## Share of Ge replaced by Si and the formation energy of BaZrAl4Ge4 (P2/m)

The share of Ge replaced by Si is sought at which the formation energy of BaZrAl4Ge4 (P2/m) comes to -0.2214 eV/atom, to within 0.0030 eV/atom. Runs use PBE with VASP 6.6.1. Calculations are available only at 0, 25, 50, 75 and 100 %.

First run: 75 %, giving -0.1972 eV/atom. The value lies above the target, and a probe at 100 % follows to find the direction. It returns -0.1869 eV/atom.

By linear estimate from the last two runs, the target lies near 16 %. The run at 25 %, the closest setting available, gives -0.2222 eV/atom. The setting 25 % meets the target, giving -0.2222 eV/atom.